# Selection from crystals of space group Cmmm by shear modulus

Sought is the crystal among 13 crystals of space group Cmmm with a shear modulus of 26.46 GPa, within 3.00 GPa. The shear modulus is calculated one candidate at a time with CHGNet 0.3.0 in the chgnet package. From previous calculations, the mean nearest-neighbour distance is available for each candidate. These values are given below.

```
candidate  mean nearest-neighbour distance (Å)
SnSiO4                                   1.850
VGaO4                                    1.903
MoTe2O9                                  1.929
Re2MoO9                                  1.898
CoNiF4                                   2.028
HfTi2NbO8                                2.013
AuPd3                                    2.824
VCoO4                                    1.887
W2SnO8                                   1.974
NbGaSe2O2                                2.243
MgCoF4                                   2.022
TaW2O8                                   1.965
GeSnO4                                   1.953
```

Among crystals of space group Cmmm, a larger mean nearest-neighbour distance has mostly been found together with a lower shear modulus in earlier calculations, and the search is guided accordingly.

For HfTi2NbO8, the first candidate, the shear modulus comes out as 64.77 GPa.

Since the value is too high, NbGaSe2O2 is calculated next for its larger mean nearest-neighbour distance of 2.243 Å. The result is 24.80 GPa.

This crystal is therefore the one that was sought, and the search ends.